The question is which strain along [111] under uniaxial stress brings the effective hole mass of CsMgF3 (cubic perovskite) to 1.292 mₑ, within 0.006 mₑ. Calculations with PBE+D3(BJ) in VASP 6.6.1 answer it. The available settings are limited to -3, -1.5, 0, +1.5 and +3 %.

Run 1 at 0 % yields 1.348 mₑ.

This is above the target. To find which way to go, a second run follows at +1.5 %. It gives 1.351 mₑ.

Wrong direction. The next run, at −3 %, gives 1.235 mₑ.

The results at −3 % and 0 % enclose the target, so −1.5 %, which lies between them, is tried next. Result: 1.292 mₑ.

The target is 1.292 mₑ, and this result is within tolerance. The search ends after four runs.

Complete run log, in sequence:

<table>
<tr><th>strain (%)</th><th>hole mass (mₑ)</th></tr>
<tr><td>0</td><td>1.348</td></tr>
<tr><td>1.5</td><td>1.351</td></tr>
<tr><td>−3</td><td>1.235</td></tr>
<tr><td>−1.5</td><td>1.292</td></tr>
</table>